At which strain along [0001] under uniaxial stress does the minimum optical phonon frequency of MoN (NiAs type) reach 117.36 cm⁻¹, within 0.50 cm⁻¹? Calculations with PBEsol in VASP 6.6.1 are used to find out. Calculations are available only at -0.5, 0, +0.5 and +1 %.

The search begins at 0 %, which gives 122.09 cm⁻¹. This is too high, and one run does not show which direction to take. A second run at +1 % gives 117.15 cm⁻¹.

With the target at 117.36 cm⁻¹, the result falls within the tolerance. The search therefore stops. Exactly 117.36 cm⁻¹ would correspond, by interpolation, to about +0.957 %.